At which pressure does the volume per atom of TaCo2Ir (P4/mmm) reach 12.29 Å³, within 0.04 Å³? PET-MAD-S 1.6 calculations in UPET are used to find out. The accessible settings are limited to 0, 5, 10 and 15 GPa.

Starting from 0 GPa gives 12.88 Å³.

The search moves to 10 GPa, because the value is too high and pressure lowers the volume per atom. The result there is 12.41 Å³.

The last step did not go far enough. Continuing in the same direction to 15 GPa yields 12.20 Å³.

Between the neighbouring settings 10 GPa and 15 GPa, the result crosses 12.29 Å³, but neither setting lands within the tolerance. The nearest result is 12.20 Å³, at 15 GPa. Interpolating linearly between the two gives about 12.9 GPa for the target.